We look among 9 aluminium-doped crystals that contain germanium for one whose substitution energy equals -0.228 eV to within 0.050 eV. Each candidate in turn receives a PBEsol calculation in GPAW. For each candidate, the change in volume per atom is already known from previous calculations. The table collects these values.

| candidate | crystal structure | defect | change in volume (%) |
|---|---|---|---|
| Si3Ge5 | P3m1 | Al-doped, cell of 32 atoms | 0.3 |
| Co4Si3Ge | R3 | Al-doped, cell of 32 atoms | 2.2 |
| Si5Ge7 | R3 | Al-doped, cell of 24 atoms | 0.9 |
| SiGe2Sn | R3m | Al-doped, cell of 28 atoms | -1.6 |
| Ru4Si3Ge | R3 | Al-doped, cell of 32 atoms | -0.2 |
| SiGe9 | I-4m2 | Al-doped, cell of 30 atoms | 0.3 |
| Si5Ge3 | P3m1 | Al-doped, cell of 32 atoms | 0.3 |
| TaGe2 | P6_222 | Al-doped, cell of 27 atoms | -0.1 |
| SiGeO4 | Cmmm | Al-doped, cell of 24 atoms | 1.9 |

Earlier calculations on aluminium-doped crystals that contain germanium reveal a trend: the crystals with a larger change in volume per atom mostly show a higher substitution energy as well. The search follows this trend.

We begin with Al-doped SiGe9, which gives 0.438 eV.

Too high a value calls for a smaller change in volume per atom. With -0.2 %, Al-doped Ru4Si3Ge fits, and its calculation yields -0.546 eV.

A straight line through the last two results puts the target at a change in volume per atom of about 0.0 %. Among the remaining candidates, Al-doped TaGe2 comes nearest (-0.1 %), and it gives -0.199 eV.

The crystal therefore satisfies the condition, and the search stops here.